Finding the biaxial strain in the (0001) plane at which Si (P6_3/mmc) reaches a target mean nearest-neighbour distance

To find the biaxial strain in the (0001) plane that gives Si (P6_3/mmc) a mean nearest-neighbour distance of 2.367 Å (within 0.001 Å), I ran a series of SCAN calculations in VASP. Only the following settings can be run: 0, +1, +2 and +3 %.

I started at 0 %, which gives 2.346 Å. So far the result is too low, and because stretching a crystal usually moves its atoms apart, the search moves to +2 %. That run gives 2.369 Å. The target lies between the results at 0 % and +2 %, so the next run is at +1 %, between the two. It gives 2.363 Å. The neighbouring settings +1 % and +2 % give results on either side of 2.367 Å, but both miss the tolerance, and there is nothing in between to try. The better of the two is +2 %, with 2.369 Å. Linear interpolation between them suggests the target would be reached at about +1.7 %.

To keep track, this table collects each run mentioned above in chronological order.

| strain (%) | mean nearest-neighbour distance (Å) |
|---|---|
| 0 | 2.346 |
| 2 | 2.369 |
| 1 | 2.363 |